# Selecting among crystals that contain molybdenum by their density

The question here is which of 12 crystals that contain molybdenum has a density of 5.2 g/cm³ to within 0.3 g/cm³. We calculate the density candidate by candidate with optB88-vdW, using SIESTA. The mean atomic mass is already known for every candidate and is listed below.

| candidate | mean atomic mass (u) |
|---|---|
| MoPI (P-6m2) | 84.6 |
| Ta5MoC6 (C2/m) | 89.4 |
| TiMoSi4 (F222) | 42.7 |
| Na4WMoO8 (F-43m) | 35.7 |
| WMoO4 (P-6m2) | 57.3 |
| W3MoSi8 (P2/m) | 72.7 |
| VMoO5 (I4mm) | 32.4 |
| WMoSe4 (P-6m2) | 99.3 |
| Ti2NbMoO8 (C2/m) | 34.4 |
| Li2MoGeO6 (R-3) | 27.8 |
| WMo3N4 (P-3m1) | 66.0 |
| TiMoS4 (P-6m2) | 45.3 |

Among crystals that contain molybdenum, a higher mean atomic mass has mostly gone together with a higher density in earlier results. This trend guides which candidate we try next. First in line is Na4WMoO8. Its density is 4.3 g/cm³. The result falls short of the target, which points to a higher mean atomic mass. We therefore take TiMoSi4 (42.7 u) and obtain 5.0 g/cm³. That result lies within the tolerance, which makes this crystal the one sought. The search took two runs in total.